Screening point defects in crystals that contain selenium by their change in volume per atom

Here we search 16 point defects in crystals that contain selenium for one whose change in volume per atom comes to 4.7 % within 0.1 %. Calculations with r2SCAN+rVV10 in VASP are run for one candidate at a time.

We begin with what earlier calculations tell us: the distance to the site's neighbours of every candidate, shown in the table below.

```json
[
  {"candidate": "GeSe", "crystal structure": "Pnma", "defect": "C-doped, cell of 32 atoms", "mean distance to neighbours (Å)": 1.947},
  {"candidate": "GeBi2Se4", "crystal structure": "R3m", "defect": "Sb-doped, cell of 28 atoms", "mean distance to neighbours (Å)": 2.717},
  {"candidate": "W2Te2SeS", "crystal structure": "P3m1", "defect": "Sb-doped, cell of 24 atoms", "mean distance to neighbours (Å)": 2.773},
  {"candidate": "TaWSe2S2", "crystal structure": "P3m1", "defect": "Br-doped, cell of 24 atoms", "mean distance to neighbours (Å)": 2.619},
  {"candidate": "WTeSe", "crystal structure": "P-6m2", "defect": "Mo-doped, cell of 24 atoms", "mean distance to neighbours (Å)": 2.703},
  {"candidate": "ZrSnSe2S2", "crystal structure": "P2/m", "defect": "25% P", "mean distance to neighbours (Å)": 2.600},
  {"candidate": "Mo2TeSe2S", "crystal structure": "P3m1", "defect": "12.5% Cl", "mean distance to neighbours (Å)": 2.538},
  {"candidate": "ZrSe2", "crystal structure": "CdI2 type", "defect": "Bi-doped, cell of 27 atoms", "mean distance to neighbours (Å)": 3.048},
  {"candidate": "NbMo3Se8", "crystal structure": "Pmm2", "defect": "Te-doped, cell of 24 atoms", "mean distance to neighbours (Å)": 2.711},
  {"candidate": "Ga2SeS", "crystal structure": "P-6m2", "defect": "Cl-doped, cell of 32 atoms", "mean distance to neighbours (Å)": 2.639},
  {"candidate": "Sn3SeS5", "crystal structure": "P3m1", "defect": "Te-doped, cell of 36 atoms", "mean distance to neighbours (Å)": 2.854},
  {"candidate": "TiMoSeS3", "crystal structure": "P3m1", "defect": "In-doped, cell of 24 atoms", "mean distance to neighbours (Å)": 2.576},
  {"candidate": "WSe2", "crystal structure": "P6_3/mmc", "defect": "Co-doped, cell of 24 atoms", "mean distance to neighbours (Å)": 2.475},
  {"candidate": "Mo2Te2SeS", "crystal structure": "P3m1", "defect": "Bi-doped, cell of 24 atoms", "mean distance to neighbours (Å)": 3.101},
  {"candidate": "SnSb2Te2Se2", "crystal structure": "R3m", "defect": "25% Pb", "mean distance to neighbours (Å)": 2.836},
  {"candidate": "W4TeSe3S4", "crystal structure": "Pm", "defect": "12.5% Cr", "mean distance to neighbours (Å)": 2.403}
]
```

Our choice was guided by earlier results for point defects in crystals that contain selenium, which show that those with a larger distance to the site's neighbours mostly also have a larger change in volume per atom. The first candidate is C-doped GeSe, and its change in volume per atom comes out as -1.1 %. Since we are below the target, we look for a larger distance to the site's neighbours. For SnSb2Te2Se2 with 25% Pb it is 2.836 Å, and the result is -0.1 %. We need to bring the value up, so the next crystal should have a larger distance to the site's neighbours. We pick Bi-doped Mo2Te2SeS (3.101 Å) and get 4.7 %. This crystal fulfils the target of 4.7 %. It is the one we were looking for, found after three runs.